For GaAlN2 (P-4m2), the shear strain between [110] and [001] is sought at which its minimum direct gap comes to 2.793 eV, within 0.006 eV, by means of WC calculations performed with SIESTA. Calculations are available only at 0, +1.5, +3 and +4.5 %, so the answer can be given only in terms of these settings.

A first calculation at 0 % gives a value of 2.808 eV. The opening run used a setting at the limit of the range, and its value turned out to be too high. This left only one side of the range open, so the search moved on to +1.5 %, where the value was 2.794 eV. Since this agrees with the target of 2.793 eV within the tolerance, no further runs are needed.